## Determination of the biaxial strain in the (001) plane at which Sr2CaMgCu4Sb4 (C2/m) attains a target strain normal to the plane

The biaxial strain in the (001) plane at which the strain normal to the plane of Sr2CaMgCu4Sb4 (C2/m) reaches 0.6 %, within 0.1 %, was sought by calculations at the r2SCAN level with the unnamed code. Only the settings -1, -0.5, +0.5 and +1 % can be used for the runs.

The first run, at +0.5 %, gave -0.3 %. So far the result is too low. It is known that a crystal that is stretched in a plane usually gets thinner across it. Accordingly, -1 % is chosen as the next setting, and 0.6 % is obtained. The tolerance is met, and the search is concluded with two runs in total.